Screening crystals of space group R3 that contain oxygen for a target band gap

I search 12 crystals of space group R3 that contain oxygen for a band gap of 5.109 eV, within 0.200 eV, calculating each candidate in turn with PBE in VASP 6.6.1. Earlier calculations provide the formation energy for all candidates, as follows.

```
candidate	formation energy (eV/atom)
Cu2GeSnO6	-1.07
Sc4Al2GaInO12	-2.90
LiTa2AuO6	-2.19
AlGaBi2O6	-1.78
YAl3O6	-3.08
TiGa3O6	-2.02
Mg4Ti2SiGeO12	-2.67
ScAl3O6	-3.10
Sc2Al3GaIn2O12	-2.58
Na3LiNb2Sb2O12	-2.06
Mg2SiSnO6	-2.37
VCrO3	-2.10
```

Earlier results for crystals of space group R3 that contain oxygen show that those with a higher formation energy mostly have a smaller value of band gap. I use this to choose the next candidate. My first run is for Mg4Ti2SiGeO12, and the result is 3.252 eV. Too low, so I move to a lower formation energy and pick ScAl3O6 (−3.10 eV/atom). The result is 5.086 eV. With this crystal the search is complete after two runs.